## A target ionisation energy among films with (001) faces that contain sulfur

Among 11 films with (001) faces that contain sulfur, we seek one with an ionisation energy of 5.046 eV, allowing a deviation of 0.080 eV. Each candidate is calculated separately with r2SCAN, using the unnamed plane-wave code. The following table lists the candidates together with their band gap, which earlier calculations had already provided.

```
candidate        crystal structure                     film  band gap (eV)
Bi2SO2(001)                   Pnnm                    7.6 Å            2.0
KNa2SbS4(001)                I-42m                   11.7 Å            2.7
MgNb2S4(001)                  Pnnm                    8.4 Å            0.2
RuS2(001)                     Pa-3                    5.6 Å            1.1
LiCu4As3S4(001)                  –  11 Å, Li at the surface            0.2
PbS(001)                 rock salt                   11.8 Å            1.8
Li2SO4(001)                 P2_1/c                    7.9 Å            6.5
BaTiS4(001)                   C2/c                   11.1 Å            1.5
Ag2SO3(001)                 P2_1/c                    9.4 Å            2.9
Ba2SrS3(001)                  Immm                   13.2 Å            2.4
TaInSe2S2(001)              P2_1/c                    9.5 Å            0.4
```

In earlier results for films with (001) faces that contain sulfur, a higher ionisation energy mostly appears together with a larger band gap, and the search used this relation to decide which candidates to calculate.

Calculating Ag2SO3(001) first yields an ionisation energy of 6.213 eV. The result is too high. A crystal with a smaller band gap is chosen next, namely RuS2(001), with 1.1 eV, and the calculation gives 5.146 eV. Drawing a straight line through the two most recent results places the target near a band gap of 0.9 eV. The nearest remaining candidate is TaInSe2S2(001) (0.4 eV), which yields 5.086 eV. This crystal is the one that was looked for, and the search stopped here.